## Determination of the shear strain between [1-100] and [11-20] that sets the band gap of Ga3In2N5 (R3m)

For Ga3In2N5 (R3m), the shear strain between [1-100] and [11-20] is varied until the band gap equals 0.396 eV within 0.006 eV. Each run uses r2SCAN in VASP 6.6.1. Runs are possible only at the following settings: 0, +1.5, +3 and +4.5 %.

At 0 %, the first calculation yields 0.513 eV. Because the starting setting lies at the edge of the range and its result is too high, the remaining settings all lie on one side. Of these, +1.5 % is run next and yields 0.475 eV. The last two runs define a straight line that meets the target at about +4.6 %. At +4.5 %, the nearest setting available, the result is 0.393 eV. The result matches 0.396 eV within the tolerance. The search ends here.